# The pressure at which TiGe2O6 (C222) reaches a set density

At which pressure does the density of TiGe2O6 (C222) come to 3.22 g/cm³, within 0.01 g/cm³? The search answers this with PET-OMat-S calculations in UPET 0.3.1. Calculations are available only at 0, 2.5, 5 and 7.5 GPa.

Run 1 is at 0 GPa and gives 2.94 g/cm³. A result that is too low calls for a change of setting. The change is chosen because pressure raises the density. 2.5 GPa is taken next. It yields 3.03 g/cm³. By a straight line through the last two results, the target lies at about 7.8 GPa. Of the available settings, 7.5 GPa is nearest. It yields 3.22 g/cm³. This is within the tolerance. The search ends here.

Below, each run appears as one row. The rows follow the order in which the runs were made.

| pressure (GPa) | density (g/cm³) |
|---|---|
| 0 | 2.94 |
| 2.5 | 3.03 |
| 7.5 | 3.22 |